I looked for the biaxial strain in the (001) plane at which the maximum atomic spin moment of V2MnFeO7 (C2) comes to 4.314 μB, within 0.004 μB, using PBE in VASP 6.6.1. Runs are possible only at 0, +1.2, +2.4 and +3.6 %.

Starting at 0 % gives 4.254 μB.

With the first run at the limit of the range giving a value that was too low, every remaining setting lies on one side of it. Next in line was +1.2 %, which gave 4.285 μB.

The last two runs give a linear estimate of about +2.3 %. The next run is at +2.4 %, the nearest setting, and gives 4.315 μB.

That is within the tolerance of the target, so the search ends here.